Biaxial strain in the (11-20) plane and the minimum direct gap of MgSiO3 (R-3)

At which biaxial strain in the (11-20) plane does the minimum direct gap of MgSiO3 (R-3) reach 5.506 eV, within 0.050 eV? Calculations with PBEsol in VASP answer this. The available settings are -3, -1.5, 0, +1.5 and +3 %. No others can be used.

We start at 0 %. The result is 6.139 eV. This lies above the target. To learn which way to go, a second run follows at +3 %. It yields 5.505 eV. The result lies within the tolerance. No further runs are needed.